This search looks among 15 crystals of space group P-6m2 that contain bismuth for one with an elastic constant C11 of 79.7 GPa, within 5.0 GPa. Candidates are calculated one by one with MACE-MPA-0 in MACE 0.3.16. The mean nearest-neighbour distance of every candidate is known from earlier calculations. We list them below.

| candidate | mean nearest-neighbour distance (Å) |
|---|---|
| Zn4Bi3Sb | 2.79 |
| BaLiBi | 3.15 |
| InAgBi2 | 3.00 |
| GaNi3Bi | 2.44 |
| AlNi3Bi | 2.43 |
| GaInBi2S6 | 2.56 |
| Au2SnBi | 2.88 |
| CuAgBi2O4 | 2.07 |
| GaInBi2O6 | 2.11 |
| Ni4Bi3Sb | 2.65 |
| Ni3SnBi | 2.52 |
| Mg3BiAs2P | 2.61 |
| Hf4BiAsP2 | 2.64 |
| InCo4Bi | 2.49 |
| Cu2SnBi | 2.66 |

Among crystals of space group P-6m2 that contain bismuth, a larger mean nearest-neighbour distance mostly goes with a lower elastic constant C11. This follows from earlier results and guides the search.

We start with GaNi3Bi, which gives 166.8 GPa.

The result is above the target. The next choice is Au2SnBi, with a larger mean nearest-neighbour distance of 2.88 Å. It gives 81.2 GPa.

The value fits the target within the tolerance. The search ends after two runs.